### Target maximum zone-centre phonon frequency without LO shift: a search through crystals that contain beryllium

Among 12 crystals that contain beryllium, one with a maximum zone-centre phonon frequency without LO shift of 506 cm⁻¹ is sought. The tolerance is 7 cm⁻¹. Calculations use PET-MAD-S 1.6 in UPET 0.3.1 and cover one candidate per run. Earlier calculations give the volume per atom for every candidate. The table lists them.

```
candidate           volume per atom (Å³)
MgBeHg2Te4 (P3m1)                   31.8
LiBeAs (P6_3/mmc)                   15.8
Li2Be2SbAs (P-6m2)                  17.7
BeSn2Pb2Te5 (P4mm)                  30.5
MgBeC4 (Cmmm)                       11.5
ZnBeSn2As4 (I-4)                    23.8
Be3TlBi2P (P-6m2)                   22.0
Be2Hg3Se4S (I-4m2)                  23.3
Zn6BeHgS8 (P3m1)                    19.7
Be3Cd4Te6Se (Cm)                    28.3
LiBeBi (P6_3/mmc)                   20.9
MgBe4Se4S (Imm2)                    18.2
```

Among crystals that contain beryllium, a larger volume per atom mostly goes with a lower maximum zone-centre phonon frequency without LO shift. Earlier results show this. The search uses it as a guide. The first calculation is for MgBeC4. The result is 1964 cm⁻¹. The last result is too high. A crystal with a larger volume per atom is next. This is MgBeHg2Te4, with a volume per atom of 31.8 Å³. It gives 458 cm⁻¹. The target should lie near a volume per atom of 31.2 Å³, by a straight line through the last two results. BeSn2Pb2Te5 has 30.5 Å³, the nearest value left. The calculation gives 381 cm⁻¹. The rule of thumb fails for BeSn2Pb2Te5. Its result lies further from the target. Other factors besides the volume per atom matter. Since the value is too low, Be3Cd4Te6Se follows. Its volume per atom of 28.3 Å³ is smaller. The calculation gives 464 cm⁻¹. The result falls short. The search moves to a smaller volume per atom. The candidate is Be2Hg3Se4S, at 23.3 Å³. The result is 510 cm⁻¹. The condition is fulfilled by this crystal. No further candidates are examined.